# Selecting from crystals of three elements by minimum direct gap

The search covers 10 crystals of three elements. Sought: a minimum direct gap of 2.151 eV within 0.200 eV, calculated with HSE06 in VASP, one candidate per run. The structures used here were first relaxed with r2SCAN.

Candidates with their known mean atomic mass:

| candidate | mean atomic mass (u) |
|---|---|
| Sc3InN4 (C2/c) | 38.21 |
| ZrHf3O8 (Cmmm) | 62.89 |
| Ga3In2N5 (R3m) | 50.88 |
| InAlSb2 (R3m) | 96.33 |
| HfGe2N4 (R3m) | 54.25 |
| Zn4CdO5 (I-4m2) | 45.39 |
| Ca3SiSe (P3m1) | 45.46 |
| Rb2SiF6 (Fm-3m) | 34.78 |
| MgSnSe3 (R-3) | 75.99 |
| Cs2TiF6 (P-3m1) | 47.52 |

Guide for the search: in crystals of three elements, earlier results pair a higher mean atomic mass mostly with a smaller minimum direct gap.

Run 1: Ca3SiSe. Result 1.481 eV.

Since the value is below the target, Sc3InN4 follows, with its lower mean atomic mass of 38.21 u. It gives 2.232 eV.

That matches the target within tolerance. The search ends with this crystal.